**Searching crystals that contain barium for a chosen formation energy**

The search covers 12 crystals that contain barium. Its aim is a formation energy of -2.566 eV/atom, within 0.100 eV/atom. Each step is one calculation with HSE06 in the unnamed code.

The mean nearest-neighbour distance of every candidate is known from earlier calculations. It is listed below.

```json
[
  {"candidate": "BaTiS3", "structure": "cubic perovskite", "mean nearest-neighbour distance (Å)": 2.60},
  {"candidate": "Ba2CaTi4PbO12", "structure": "Fmm2", "mean nearest-neighbour distance (Å)": 2.01},
  {"candidate": "BaHfAl2O6", "structure": "R32", "mean nearest-neighbour distance (Å)": 1.99},
  {"candidate": "Ba2LaRuO6", "structure": "R-3", "mean nearest-neighbour distance (Å)": 2.15},
  {"candidate": "BaTiAl2O6", "structure": "R32", "mean nearest-neighbour distance (Å)": 1.90},
  {"candidate": "BaGeO3", "structure": "cubic perovskite", "mean nearest-neighbour distance (Å)": 2.11},
  {"candidate": "Ba2ScRuO6", "structure": "Fm-3m", "mean nearest-neighbour distance (Å)": 2.15},
  {"candidate": "BaGe5", "structure": "P6/mmm", "mean nearest-neighbour distance (Å)": 2.80},
  {"candidate": "BaZrAl2O6", "structure": "R32", "mean nearest-neighbour distance (Å)": 1.99},
  {"candidate": "BaSiO3", "structure": "cubic perovskite", "mean nearest-neighbour distance (Å)": 2.04},
  {"candidate": "BaAu5", "structure": "P6/mmm", "mean nearest-neighbour distance (Å)": 2.91},
  {"candidate": "BaTiO3", "structure": "cubic perovskite", "mean nearest-neighbour distance (Å)": 2.15}
]
```

This search draws on earlier results for crystals that contain barium. In those, the formation energy was mostly higher when the mean nearest-neighbour distance was larger. The next candidate is chosen accordingly.

1. The first candidate is Ba2LaRuO6. Its formation energy comes out as -2.465 eV/atom.
2. The value is too high. The search moves to a smaller mean nearest-neighbour distance. For BaSiO3, with 2.04 Å, the result is -2.562 eV/atom.

With this result the search is complete after two runs. This crystal is the answer.